I need the share of I replaced by Br at which BiSbI6 (single layer) has a formation energy of −0.6637 eV/atom, with a tolerance of 0.0100 eV/atom. To find it I ran PBEsol calculations in GPAW 26.7.0 at several settings. For this check, calculations are possible at 0, 16.7, 66.7, 83.3 and 100 % only, and I cannot add intermediate settings.

The first run, at 66.7 %, gives −0.7632 eV/atom. The result lies below the target. To see which way the value moves, I made a second run at 100 %. It comes out at −0.8343 eV/atom.

A straight line through the last two runs reaches the target at about 20 %. The nearest available setting is 16.7 %, which gives −0.6599 eV/atom. That meets the target within tolerance. I ended the search after three runs.